## Biaxial strain in the (100) plane as a means to set the volume per atom of Sn2SeS3 (Pm)

The question is at which biaxial strain in the (100) plane the volume per atom of Sn2SeS3 (Pm) reaches 22.829 Å³, within 0.030 Å³. Calculations with LDA in VASP 6.6.1 answer it. The calculations cover only the settings 0, +1, +2 and +3 %.

Starting at 0 %, the value is 22.570 Å³. The next run uses +1 % and gives 22.747 Å³. This choice follows from the last result, which was too low, and from the fact that stretching a crystal usually gives it more volume. The result moved the right way, not far enough. The search goes on to +2 %, which gives 22.885 Å³. Between +1 % and +2 % there is no further setting. The target of 22.829 Å³ falls between their results, but neither lies within the tolerance. So the search stops here. The closer one is +2 %, giving 22.885 Å³. A linear estimate places the target at about +1.6 %.